**Tuning the volume per atom of KTaO3 (cubic perovskite) by strain along [110] under uniaxial stress**

At which strain along [110] under uniaxial stress does KTaO3 (cubic perovskite) reach a volume per atom of 12.390 Å³, within 0.004 Å³? We answer this with LDA calculations in SIESTA. Any run has to use one of 0, +0.5, +1 and +1.5 %.

At +1 %, the first result is 12.364 Å³. Next comes +1.5 %, chosen because stretching a crystal usually gives it more volume and the value so far is too low. This run gives 12.391 Å³. Since this falls within the tolerance, no further run is needed.